**Finding the pressure that gives SiO2 (P4_12_12) a target density**

For SiO2 (P4_12_12), the pressure giving a density of 2.9 g/cm³ within 0.1 g/cm³ is sought through PBEsol calculations in VASP. Within this study, simulations are restricted to 0, 1.5, 3 and 6 GPa.

At 3 GPa, the initial calculation yields 2.6 g/cm³.

Physical reasoning sets the next step: pressure raises the density. As the value is too low, the search continues at 6 GPa and obtains 2.9 g/cm³.

This value is within the tolerance, and the search stops here after two runs.